At which thickness of a film with (10-10) faces does AlAs (wurtzite) have a mean nearest-neighbour distance of 2.442 Å, to within 0.002 Å? We address this with PET-OMat-S calculations in UPET 0.3.1. Calculations could be carried out at 6.9, 10.4, 13.9 and 17.4 Å and at no other settings.

A first calculation at 13.9 Å returns 2.452 Å. The target is lower than this. A second point at 17.4 Å is taken to find the direction. It returns 2.457 Å. The result moved away from the target. We switch to 10.4 Å, on the opposite side. This gives 2.442 Å. This is close enough to the target value of 2.442 Å. The search therefore ends.